Using PET-OMAD-S in UPET, we search for the strain along [0001] under uniaxial stress at which the volume per atom of Li2TaNbO6 (R3) equals 10.520 Å³ to within 0.009 Å³. We should keep in mind that runs are possible only at -1, 0, +1 and +2 %.

The search opens with a run at +2 %, which gives 10.592 Å³. To correct a value that is too high, we use the fact that stretching a crystal usually gives it more volume. It points to 0 % as the next setting, for which we find 10.502 Å³. The results at 0 % and +2 % bracket the target. We therefore run at +1 %, between the two, and obtain 10.548 Å³. The target of 10.520 Å³ falls between the results for 0 % and +1 %, two adjacent settings, and neither is close enough to count. We therefore report the closer one, 0 %, with 10.502 Å³, and note that a linear estimate puts the target at about +0.4 %.